Screening films that contain nickel for a given density of states near the Fermi level

Sought: a crystal among 12 films that contain nickel with a density of states near the Fermi level of 0.57 states/eV per atom, to within 0.03 states/eV per atom. Calculations use PBE in GPAW 26.7.0, one candidate after another. The following values of mean nearest-neighbour distance for the candidates come from earlier calculations.

| candidate | crystal structure | film | mean nearest-neighbour distance (Å) |
|---|---|---|---|
| Ni2SiGe(010) | P2_1/m | 6.8 Å | 2.285 |
| TaAlNiRu(110) | P4mm | 8.6 Å | 2.538 |
| Ti2Ni(111) | antifluorite | 10.1 Å | 2.516 |
| NiCu(10-10) | R-3m | 5.8 Å | 2.451 |
| CoNiTe4(10-10) | P-3m1 | 10.0 Å | 2.508 |
| AlNiRu2(101) | – | 8 Å, Al at the surface | 2.553 |
| NiPdTe4(010) | C2/m | 4.0 Å | 2.494 |
| TiNiCu(110) | I4mm | 11.1 Å | 2.488 |
| Co3Ni2Si10(001) | C2/m | 8.1 Å | 2.301 |
| NiSiGe(110) | half-Heusler | 9.9 Å | 2.381 |
| VNi2(001) | Immm | 11.4 Å | 2.512 |
| NiPtSi(110) | half-Heusler | 3.9 Å | 2.372 |

Earlier results for films that contain nickel show that those with a larger mean nearest-neighbour distance mostly have a higher density of states near the Fermi level, and this guides the choice. The first candidate is NiCu(10-10), and its density of states near the Fermi level comes out as 1.08 states/eV per atom. The result is too high. Next is Co3Ni2Si10(001), whose mean nearest-neighbour distance is smaller at 2.301 Å, and it gives 0.56 states/eV per atom. This crystal is the one that was looked for, so the search ends here.